**Determination of the biaxial strain in the (001) plane yielding a specified mean nearest-neighbour distance for TaNbO5 (Pmm2)**

Calculations with SevenNet-l3i5+D3(BJ) in SevenNet were used to find the biaxial strain in the (001) plane at which TaNbO5 (Pmm2) attains a mean nearest-neighbour distance of 1.947 Å, within 0.001 Å. Only the values -1, 0, +1 and +2 % can be sampled in the calculations.

Initially, a value of 1.939 Å was obtained at 0 %. The result up to this point was too low. This, together with the fact that stretching a crystal usually moves its atoms apart, led to +2 % being calculated next, and 1.959 Å was obtained.

A straight line through the last two runs reaches the target at about +0.8 %. The nearest available setting, +1 %, gave 1.948 Å. This result is within the tolerance, so the search was concluded.